On locating a prescribed density among crystals that contain antimony

It is asked which of 12 crystals that contain antimony has a density of 7.4 g/cm³, within 0.1 g/cm³. The density is calculated with rev-vdW-DF2 in CP2K for one candidate at a time.

Values of the mean atomic mass, known beforehand for every candidate, are collected in the following table.

| candidate | structure | mean atomic mass (u) |
|---|---|---|
| Al3SbAsP | Imm2 | 51.43 |
| NbSbI4Cl4 | Imm2 | 86.41 |
| InSb3Te3Se3 | R3m | 109.98 |
| BaPd2Sb2 | P4/mmm | 118.74 |
| AlIn3Sb2N2 | Cmm2 | 80.37 |
| CsRbTlSbCl6 | F-43m | 75.72 |
| Al3InSb3N | R3m | 71.88 |
| BaMg2Sb2 | P-3m1 | 85.89 |
| Al4Bi2SbP | Pmm2 | 84.83 |
| GaSb | wurtzite | 95.74 |
| Ga3SbAsP | Imm2 | 72.80 |
| InAlSb2 | R3m | 96.33 |

Earlier results for crystals that contain antimony show that those with a higher mean atomic mass mostly have a higher density. This is used to guide the choice of candidates.

A value of 4.8 g/cm³ results for Al4Bi2SbP, the first candidate. The value is too low. The next candidate is therefore BaPd2Sb2, whose mean atomic mass is higher, at 118.74 u, and for which 7.4 g/cm³ is obtained. The target of 7.4 g/cm³ is met within the tolerance, and the search among the crystals ends here.